This search concerns In (I4/mmm): which biaxial strain in the (001) plane gives a Fermi velocity of 14.884 ×10⁵ m/s, within 0.009 ×10⁵ m/s? Each run is an LDA calculation in Elk. Structural relaxation was done beforehand, with PBEsol. Only the settings 0, +0.5, +1 and +1.5 % are available, so the search is limited to these values.

Run one is at 0 %. It gives 14.923 ×10⁵ m/s.

The value from the first run, made at the extreme setting, is too high. With only one direction left, we take +0.5 % next. The result is 14.889 ×10⁵ m/s.

This is close enough to 14.884 ×10⁵ m/s: 14.889 ×10⁵ m/s at +0.5 %, found in two runs.